Task: find the strain along [0001] under uniaxial stress at which the uniaxial stress of ThSi (P6_3/mmc) reached -5.9 GPa, within 0.5 GPa. Calculations were run with LDA in VASP 6.6.1. Only the settings -3, -1.5, +1.5 and +3 % were available for runs.

The series began at -1.5 %, with a result of -2.8 GPa. Since the value was too high and more stretching needs more tensile stress, the setting was moved to -3 %. That run gave -6.1 GPa.

This result was close enough to the target of -5.9 GPa, within the tolerance, and the search was finished. Between the runs, interpolation gave about -2.91 % as the setting for exactly -5.9 GPa.